Density of states near the Fermi level among crystals of space group I4/m

For 8 crystals of space group I4/m, the density of states near the Fermi level is not yet known. The crystal that reaches 0.56 states/eV per atom, within 0.03 states/eV per atom, is located by calculating the candidates successively with LDA in Quantum ESPRESSO. Structural relaxation preceded these calculations and was carried out with PBE.

Each candidate is listed below with its mean atomic mass, a quantity already known:

| candidate | mean atomic mass (u) |
|---|---|
| Sr2ZrNbO6 | 46 |
| Ni4Mo | 66 |
| Sr2NbRuO6 | 47 |
| Li4NbO4 | 21 |
| Sr2CoIrO6 | 52 |
| Sr2PdIrO6 | 57 |
| CrNi4 | 57 |
| Li4MoO4 | 21 |

For crystals of space group I4/m, previous results indicate that the density of states near the Fermi level is mostly higher where the mean atomic mass is higher. The choice of the next candidate is based on this trend.

Starting with Sr2NbRuO6, one obtains a density of states near the Fermi level of 0.41 states/eV per atom. Being too low, this result points to a crystal with a higher mean atomic mass. The choice falls on Sr2PdIrO6 (57 u), which yields 0.65 states/eV per atom. A straight line through the preceding two results points to a mean atomic mass of about 53 u. The candidate nearest this value is Sr2CoIrO6 (52 u), for which 0.55 states/eV per atom is obtained. The search thus ends with this crystal, whose value matches the target of 0.56 states/eV per atom within the tolerance.